# Which of the films with (0001) faces has the wanted minimum direct gap

This search goes through 9 films with (0001) faces to find one with a minimum direct gap of 0.9 eV, within 0.1 eV. Candidates are calculated one by one with LDA, using GPAW. Before choosing, we collect what is already known. Earlier calculations provide the mean nearest-neighbour distance for each candidate:

\begin{tabular}{lrrr}
\hline
candidate & crystal structure & film & mean nearest-neighbour distance (Å) \\
\hline
GeO2(0001) & P3\_121 & 7.5 Å & 1.76 \\
Ga2O3(0001) & R-3c & 9.0 Å & 1.89 \\
LuOF(0001) & R-3m & 6.2 Å & 2.21 \\
Bi(0001) & R-3m & 3.8 Å & 3.05 \\
GeS2(0001) & P3\_221 & 9.2 Å & 2.17 \\
Na3Bi(0001) & P6\_3/mmc & 9.6 Å & 3.07 \\
In2S3(0001) & R-3c & 8.7 Å & 2.55 \\
Te(0001) & P3\_121 & 6.0 Å & 3.00 \\
KMo3S3(0001) & P6\_3/m & 8.8 Å & 2.50 \\
\hline
\end{tabular}

For films with (0001) faces, earlier results give a useful rule: when the mean nearest-neighbour distance is larger, the minimum direct gap is mostly smaller. The choice below follows this rule. First, LuOF(0001) is calculated. The result is a minimum direct gap of 4.9 eV. This is too high, so the next candidate should have a larger mean nearest-neighbour distance. We take Na3Bi(0001), whose mean nearest-neighbour distance is 3.07 Å. It gives 0.2 eV. From the last two results, a straight line points to a mean nearest-neighbour distance near 2.94 Å. Te(0001) is nearest among those left, with 3.00 Å, and gives 1.0 eV. This crystal meets the target of 0.9 eV within the tolerance. The search ends here, after three runs.